The task is to determine the biaxial strain in the (0001) plane that brings the minimum direct gap of Ga7As3P4 (R3) to 2.176 eV ± 0.010 eV, by calculations with HSE06@PBE in GPAW. The geometries come from an earlier relaxation with PBEsol. Results can be obtained at -0.5, 0, +0.5 and +1 %, but not at intermediate settings.

At 0 %, the starting point, the result is 2.123 eV. A second point is needed, as the first is too low and says nothing about the trend. At -0.5 % the value is 2.177 eV. This meets the tolerance. The search is complete. By interpolation between the runs, the value of exactly 2.176 eV falls at about -0.491 %.